**Setting the volume per atom of MgSn5O6 (Cm) through the pressure**

Target: a volume per atom of 15.10 Å³ for MgSn5O6 (Cm), within 0.10 Å³. The setting varied is pressure, and each run is carried out with r2SCAN+D3(BJ) in VASP. Runs are possible at 0, 3, 6 and 9 GPa and at no other setting.

Starting at 0 GPa gives a value of 16.98 Å³.

Because pressure lowers the volume per atom and the current value is too high, the workflow selects 6 GPa as the next setting. It returns 15.13 Å³.

That is within the tolerance of the target value, and no further runs are needed.